# Crystals that contain barium with a prescribed density of states near the Fermi level

Problem: which of 13 crystals that contain barium has a density of states near the Fermi level of 0.8 states/eV per atom, within 0.1 states/eV per atom? The density of states near the Fermi level is calculated with PBEsol in GPAW, one candidate at a time.

Known in advance for every candidate: the mean atomic mass.

| candidate | mean atomic mass (u) |
|---|---|
| BaGa4Sn (P3m1) | 89.16 |
| BaZn (CsCl type) | 101.36 |
| Ba2VCrS6 (P-3m1) | 57.00 |
| Ba2CuWO6 (I4/mmm) | 61.80 |
| Ba2Sn3 (Immm) | 126.16 |
| Ba2CoHgO4 (P4/mmm) | 74.77 |
| BaPtSn (P-6m2) | 150.37 |
| Ba2Cu2SbP (P-6m2) | 92.41 |
| BaCuP (P6_3/mmc) | 77.28 |
| BaZr3O6 (P4/mmm) | 50.70 |
| BaInSb (I4_1md) | 124.64 |
| Ba2NbBiO6 (P4/mmm) | 67.25 |
| Ba2TiNbO6 (Fm-3m) | 51.14 |

Earlier results for crystals that contain barium show that those with a higher mean atomic mass mostly have a higher density of states near the Fermi level. This guides the choice of the next candidate.

First candidate: BaGa4Sn, with 0.4 states/eV per atom.

The last result is too low, so the next candidate has a higher mean atomic mass: BaPtSn, with 150.37 u. It gives 0.8 states/eV per atom.

This is the crystal that was looked for. The search took two runs.